**Matching a wanted volume per atom within crystals that contain copper**

The task is to find a volume per atom of 12.7 Å³, within 0.9 Å³, among 10 crystals that contain copper. Candidates are calculated one at a time using r2SCAN+rVV10 in VASP.

The mean atomic masses of the candidates, known in advance, are:

```
candidate,structure,mean atomic mass (u)
YCuF4,I-4,38
CuO,zinc blende,40
Al2Cu,P4/mmm,39
CaCuI3,cubic perovskite,97
YCuCl4,I-4,49
CuO,WC type,40
Al2Cu,I4/mcm,39
BaCu,rock salt,100
CuS,rock salt,48
CuI,P-3m1,95
```

The choice is guided by earlier results for crystals that contain copper: where the mean atomic mass is higher, the volume per atom is mostly larger as well. The first result, for BaCu, is 35.4 Å³. Since the value is above the target, we turn to YCuF4, with a lower mean atomic mass of 38 u. It returns 12.2 Å³. This crystal falls within the tolerance and is therefore the match. The search took two runs.